The aim here is to find the pressure at which Na2S (antifluorite) has a minimum direct gap of 3.160 eV, give or take 0.030 eV. Each run uses PBE+D3(BJ) in VASP. Runs can be done only at 0, 1.5, 3 and 6 GPa, and at no other settings.

Run one is at 0 GPa and comes out at 2.655 eV. Run one used an extreme setting, and its value was too low. That leaves settings on one side only, and 3 GPa comes next, giving 2.935 eV. A straight line through the last two runs reaches the target at about 5.4 GPa. The nearest available setting is 6 GPa, which gives 3.164 eV. Close enough to 3.160 eV, so no further runs are needed.